# Search among films with (10-10) faces for a crystal with a specified surface energy

To identify a crystal with a surface energy of 4.00 J/m² (tolerance 0.10 J/m²) among 14 films with (10-10) faces, PBEsol calculations were run in GPAW 26.7.0 for one candidate at a time. For each candidate, the mean nearest-neighbour distance was already available from earlier calculations and is listed here.

| candidate | crystal structure | film | mean nearest-neighbour distance (Å) |
|---|---|---|---|
| CuPt(10-10) | R-3m | 6.2 Å | 2.56 |
| Ta2C(10-10) | CdI2 type | 8.0 Å | 2.14 |
| AlP(10-10) | wurtzite | 13.4 Å | 2.34 |
| ZnCu(10-10) | R-3m | 4.5 Å | 2.44 |
| Sc2In(10-10) | P6_3/mmc | 4.3 Å | 2.91 |
| Ti2CO(10-10) | R-3m | 5.2 Å | 1.96 |
| InCuO2(10-10) | R-3m | 5.7 Å | 1.87 |
| In(10-10) | P6_3/mmc | 5.7 Å | 3.21 |
| NbN(10-10) | NiAs type | 10.2 Å | 2.15 |
| CoTe(10-10) | NiAs type | 6.7 Å | 2.52 |
| Al3NiCu2(10-10) | P-3m1 | 14.3 Å | 2.48 |
| Cd(10-10) | hcp | 10.2 Å | 2.93 |
| HfNbC2(10-10) | R-3m | 4.6 Å | 2.08 |
| Ga4In2Au3(10-10) | P-3m1 | 7.7 Å | 2.62 |

Candidates were selected using the trend found earlier for films with (10-10) faces: a larger mean nearest-neighbour distance mostly came with a lower surface energy.

The first candidate was In(10-10), for which the surface energy came out as 0.43 J/m².

The result was too low, so a crystal with a smaller mean nearest-neighbour distance was chosen next: HfNbC2(10-10), with a mean nearest-neighbour distance of 2.08 Å. It gave 4.13 J/m².

The straight line through the previous two results reached the target at a mean nearest-neighbour distance of about 2.12 Å. Among those left, Ta2C(10-10) was nearest, at 2.14 Å, and its result was 3.93 J/m².

At 3.93 J/m², the value for Ta2C(10-10) satisfied the target.